Here the biaxial strain in the (10-10) plane is varied until the in-plane stress of BN (wurtzite) lies within 2.00 GPa of 18.86 GPa. Every run uses PBEsol and the program Quantum ESPRESSO 7.5. The settings at which a run can be made are -2, -1, +1 and +2 %, and none besides.

At -2 % the calculation gives -22.52 GPa. It is known that more stretching needs more tensile stress. With the present result too low, that points us towards -1 %, and the calculation there gives -10.78 GPa. Since the last step helped without reaching the target, we carry on to +2 % and find 19.05 GPa. This lies within the tolerance, so we are finished after three runs.

For reference, the following table gathers every run made in this exercise, in the order performed.

```
strain (%)	in-plane stress (GPa)
-2	-22.52
-1	-10.78
2	19.05
```